At which biaxial strain in the (001) plane the band gap of TiO2 (Pnma) comes to 2.98 eV, within 0.03 eV, is settled here by calculations with LDA in SIESTA. Before these calculations, all structures were relaxed with PBE. Only the settings -1.5, 0, +1.5 and +3 % were available for the runs.

The first run, at +1.5 %, gives 2.54 eV.

Since the value is too low and one run alone cannot show the direction, a second run follows at -1.5 %, giving 2.96 eV.

With this value inside the tolerance, the search is complete after two runs.